## Which of the crystals of space group R3c that contain oxygen reaches the wanted lattice parameter a

Which of 10 crystals of space group R3c that contain oxygen has a lattice parameter a of 5.0673 Å, within 0.0200 Å? The lattice parameter a is calculated with PET-OMAD-S in UPET, one candidate at a time. The candidates and their known mean atomic masses are as follows.

```
candidate  mean atomic mass (u)
RuBiO3                     71.6
ScGaO3                     32.5
AlInO3                     38.0
ZnSnO3                     46.4
GaInO3                     46.5
NaNbO3                     32.8
ScAlO3                     24.0
TiZnO3                     32.2
ZnGeO3                     37.2
ScInO3                     41.6
```

The search relies on a trend seen in earlier results for crystals of space group R3c that contain oxygen. Those with a higher mean atomic mass mostly have a larger lattice parameter a.

First comes ZnSnO3, with a lattice parameter a of 5.2803 Å.

That is too high, so the next candidate has a lower mean atomic mass: NaNbO3, with 32.8 u. It gives 5.4980 Å.

For NaNbO3 the value went the wrong way, contrary to the rule of thumb. The mean atomic mass alone does not decide the outcome, and the search continues. Since the value is too high, TiZnO3 is chosen next for its lower mean atomic mass, 32.2 u. It gives 5.0731 Å.

This crystal is the one that was looked for, and the search ends after three runs.